### Screening crystals of space group I4/mmm that contain bromine by effective hole mass

Which of 10 crystals of space group I4/mmm that contain bromine comes to an effective hole mass of 1.50 mₑ, give or take 0.05 mₑ? To find out, r2SCAN calculations in the unnamed code are run for one candidate at a time.

For each candidate the band gap is already known from earlier calculations, and these values are collected in the following table.

| candidate | band gap (eV) |
|---|---|
| Cu5BrCl4 | 0.799 |
| Rb3Na2Br5 | 4.555 |
| Cs2Pb2IBr5 | 1.898 |
| YBiSbBrO4 | 1.413 |
| K3Na2Br5 | 4.802 |
| K4IBr2Cl | 4.594 |
| Cs2Pb2I5Br | 1.728 |
| Li5BrCl4 | 6.603 |
| Na4LiBr5 | 5.013 |
| Ag5BrCl4 | 1.154 |

Earlier results for crystals of space group I4/mmm that contain bromine show that those with a larger band gap mostly have a larger effective hole mass, and this guides the choice of candidates.

First to be calculated is Ag5BrCl4, which comes out at 0.56 mₑ. The value is too low, which points to a larger band gap. The next choice, K3Na2Br5 at 4.802 eV, yields 1.47 mₑ. The value is close enough to the target of 1.50 mₑ, so the search ends with this crystal.